We search 11 crystals of space group Pc for a longitudinal speed of sound of 6.8 km/s, within 0.2 km/s. Each candidate is calculated in turn with PET-OMAD-S in UPET. For each candidate, the mean nearest-neighbour distance from earlier calculations is shown in the table.

```
candidate     mean nearest-neighbour distance (Å)
AlGaSbAs                                    2.502
Cd2Pb2TeSe2S                                2.796
TaNbSb2                                     2.768
GeSeS                                       2.281
Ta2AsP                                      2.537
Hg2BiSbAs2                                  2.827
HfTiS4                                      2.438
TaNbP2                                      2.512
Cd2Sn2AsP3                                  2.516
Mg2SiSnN4                                   1.870
TaNbN2                                      2.204
```

Earlier results for crystals of space group Pc show that those with a larger mean nearest-neighbour distance mostly have a lower longitudinal speed of sound. This guides the choice.

We start with Hg2BiSbAs2, which gives 1.9 km/s. To bring the value up, a crystal with a smaller mean nearest-neighbour distance is chosen. This is Mg2SiSnN4 (1.870 Å), which gives 7.6 km/s. To bring the value down, a crystal with a larger mean nearest-neighbour distance is chosen. This is TaNbN2 (2.204 Å), which gives 6.9 km/s. That is within the tolerance, so this crystal is the one sought. The search took three runs.